# Choosing the biaxial strain in the (110) plane for a desired volume per atom in In4SbAs2P (P-42m)

The aim of this search is to find the biaxial strain in the (110) plane at which the volume per atom of In4SbAs2P (P-42m) reaches 27.7 Å³, within 0.1 Å³. The question is answered with GFN1-xTB calculations in tblite 0.8.0. Only the settings -3, -2, -1 and 0 % are available for the runs.

The first calculation, at -1 %, gives 27.9 Å³. Stretching a crystal usually gives it more volume, as is known from physics. With the current value too high, this fixes the side on which the next setting lies, and -3 % was therefore run. Its result was 26.9 Å³.

The runs at -3 % and -1 % fall on either side of the target, and so -2 %, lying between them, is chosen next. It yields 27.4 Å³. The target of 27.7 Å³ lies between the results for -2 % and -1 %, which are neighbouring settings, yet neither result falls within the tolerance. The closest is -1 %, with 27.9 Å³. A straight line between the two results reaches the target at about -1.4 %.

The runs discussed so far are summarised in the table below, which keeps the order in which they were performed.

```
strain (%)  volume per atom (Å³)
-1                          27.9
-3                          26.9
-2                          27.4
```